**Finding the biaxial strain in the (001) plane that gives WSiGe (I4mm) the Fermi velocity we want**

Which biaxial strain in the (001) plane gives WSiGe (I4mm) a Fermi velocity of 4.62 ×10⁵ m/s, to within 0.01 ×10⁵ m/s? We find out by calculating with PBE in CP2K 2026.2. We can only run calculations at -0.75, 0, +0.75 and +1.5 %, so those are the settings we have to work with.

Running first at 0 %, we get 4.69 ×10⁵ m/s. We're above the target, but with a single run we can't tell which direction helps. So we run at +1.5 % and get 4.59 ×10⁵ m/s. A straight line through our last two results says about +1.05 %. We pick +0.75 %, the setting nearest to it, and get 4.64 ×10⁵ m/s. The target of 4.62 ×10⁵ m/s falls between the results for +0.75 % and +1.5 %, two neighbouring settings, but neither result lands within the tolerance. The closer one is +0.75 %, at 4.64 ×10⁵ m/s. If we draw a straight line between the two results, it reaches 4.62 ×10⁵ m/s at about +1.05 %.